We want to find, among 14 crystals that contain nitrogen, one with a minimum direct gap of 3.934 eV give or take 0.100 eV. Each candidate is calculated in turn using SIESTA with PBEsol. The geometries going into these calculations come from a prior relaxation with PBE.

The table below lists the mean atomic mass of each candidate, which is already known.

| candidate | mean atomic mass (u) |
|---|---|
| YScAlN3 (Imm2) | 33.8 |
| YAl3Ga2N6 (P3m1) | 32.8 |
| ScGaN2 (P3m1) | 35.7 |
| ScGa2InN4 (R3m) | 44.4 |
| Si2GeN4 (Cc) | 26.4 |
| ScAlN2 (P4/mmm) | 25.0 |
| SiGe5N8 (Pm) | 35.9 |
| ScAl2InN4 (R3m) | 33.7 |
| TaNO (P2_1/c) | 70.3 |
| Si3N4 (I-43d) | 20.0 |
| YGaN2 (P3m1) | 46.7 |
| BN (wurtzite) | 12.4 |
| YInN2 (P4/nmm) | 57.9 |
| Ga2B3P2N3 (Cm) | 27.6 |

For crystals that contain nitrogen, earlier calculations suggest that as mean atomic mass rises, minimum direct gap tends to fall. The choice of the next candidate follows this trend. First up is TaNO. The calculation gives a minimum direct gap of 2.075 eV. Too low, so we pick a candidate with a lower mean atomic mass. YInN2 has 57.9 u and gives 0.682 eV. The rule of thumb did not hold for YInN2, whose result moved away from the target. So mean atomic mass alone does not decide it. Since we fell short, the next choice is ScAl2InN4, with a lower mean atomic mass of 33.7 u. Its result is 2.377 eV. The result is below the target. Next is Si3N4, whose mean atomic mass is lower at 20.0 u, and it comes out at 4.004 eV. That matches 3.934 eV within the tolerance, so this crystal is the one, found after four runs.